## The formation energy of crystals that contain zinc and the choice of a suitable crystal

Using PET-OMAD-S in UPET 0.3.1, the formation energy is calculated for one candidate after another, in order to find which of 16 crystals that contain zinc reaches -0.73 eV/atom within 0.02 eV/atom. For each candidate, the mean nearest-neighbour distance has already been calculated. The values are as follows.

\begin{tabular}{lrr}
\hline
candidate & structure & mean nearest-neighbour distance (Å) \\
\hline
Zn2Cd4Te4SeS & C2 & 2.604 \\
ZnAlGaSe4 & I-4 & 2.416 \\
Zn2SeS & Ima2 & 2.352 \\
Ti2Zn5Ir & I4/mmm & 2.661 \\
YZn4Au & P6/mmm & 2.641 \\
LiZnSb & P6\_3mc & 2.704 \\
Mg2Zn4Se5S & P3m1 & 2.438 \\
Zn3Pt3Sn2 & R3m & 2.587 \\
Li6ZnCu & P-6m2 & 2.711 \\
Lu2Zn3In3 & Pmm2 & 2.892 \\
Zn4BeTe5 & I-4m2 & 2.577 \\
Zn3Hg3Te5Se & P3m1 & 2.657 \\
Mg2ZnCdHg2Te6 & Pmn2\_1 & 2.745 \\
ZnHgS2 & R3m & 2.373 \\
MgZn4Hg3S8 & R3m & 2.366 \\
ZnAu & CsCl type & 2.707 \\
\hline
\end{tabular}

The choice is guided by earlier results for crystals that contain zinc: where the mean nearest-neighbour distance is larger, the formation energy is mostly higher as well.

The first candidate is Li6ZnCu, whose formation energy comes out as -0.01 eV/atom. The value is too high. Taking Zn2SeS next, whose mean nearest-neighbour distance is 2.352 Å and thus smaller, gives -0.74 eV/atom. The calculation for Zn2SeS gives -0.74 eV/atom, which lies within the tolerance. The search therefore ends after two runs.